Using VASP with PBEsol, we screen 9 films that contain gallium one by one for a surface energy of 1.72 J/m² within 0.01 J/m². From earlier calculations, the candidates have the following mean nearest-neighbour distances:

| candidate | crystal structure | film | mean nearest-neighbour distance (Å) |
|---|---|---|---|
| GaIn4As4P(11-20) | R3m | 6.3 Å | 2.5431 |
| Ga3Sb2As(100) | I-4m2 | 6.3 Å | 2.5549 |
| GaIn2P3(010) | Imm2 | 6.1 Å | 2.4415 |
| Ga4CdSb4S(11-20) | R3m | 6.4 Å | 2.5570 |
| Al3Ga2Sb4P(11-20) | R3m | 4.2 Å | 2.5213 |
| AlGaS3(001) | C2/m | 13.5 Å | 2.2620 |
| Ga2AsN(010) | Cm | 10.7 Å | 2.0471 |
| Al2GaInN4(11-20) | P3m1 | 6.5 Å | 1.8750 |
| AlGa3InAs5(010) | Imm2 | 6.1 Å | 2.4753 |

The choice is guided by earlier results for films that contain gallium: those with a larger mean nearest-neighbour distance mostly have a lower surface energy. Ga4CdSb4S(11-20) is tried first, with a surface energy of 0.53 J/m². Since the value lies below the target, we turn to Ga2AsN(010), whose mean nearest-neighbour distance is smaller at 2.0471 Å. It gives 0.67 J/m². This is too low, so a crystal with a smaller mean nearest-neighbour distance follows: Al2GaInN4(11-20) (1.8750 Å), giving 1.72 J/m². With this result, the crystal matching 1.72 J/m² is found.